Search among 11 antimony-doped crystals for a maximum gap near the Fermi level of 0.985 eV, tolerance 0.060 eV. Method: PBEsol in the unnamed code, one candidate per run.

From earlier calculations, the distance to the site's neighbours of every candidate is known. It is listed below.

| candidate | crystal structure | defect | mean distance to neighbours (Å) |
|---|---|---|---|
| ScInSi2O7 | C2 | Sb-doped, cell of 33 atoms | 2.0164 |
| CdPbSeS | R3m | Sb-doped, cell of 28 atoms | 2.6390 |
| Mg2ZnO3 | P-3m1 | Sb-doped, cell of 36 atoms | 2.2875 |
| Ga2Se3 | I4_1md | Sb-doped, cell of 40 atoms | 2.6273 |
| CdPb3Te4 | R-3m | Sb-doped, cell of 32 atoms | 3.0780 |
| CdSe | zinc blende | Sb-doped, cell of 32 atoms | 2.7886 |
| ZrO2 | P2_1/c | Sb-doped, cell of 48 atoms | 2.1994 |
| Si5Ge6Sn | C2 | Sb-doped, cell of 48 atoms | 2.6468 |
| Ti3Pb2O8 | C2/m | Sb-doped, cell of 26 atoms | 2.0096 |
| HgTe | P3_221 | Sb-doped, +2.25% biaxial strain in the (0001) plane, cell of 24 atoms | 2.7107 |
| HfSe2 | – | Sb-doped, sheet, cell of 36 atoms | 2.7912 |

In earlier results for antimony-doped crystals, distance to the site's neighbours and maximum gap near the Fermi level mostly move in opposite directions. A larger distance to the site's neighbours points to a smaller maximum gap near the Fermi level. The next candidate is picked on that basis.

We start with Sb-doped Mg2ZnO3. Result: 1.451 eV. Above target. Next candidate: Sb-doped Ga2Se3, whose distance to the site's neighbours is larger at 2.6273 Å. Result: 1.003 eV. That matches the target of 0.985 eV. This is the crystal sought.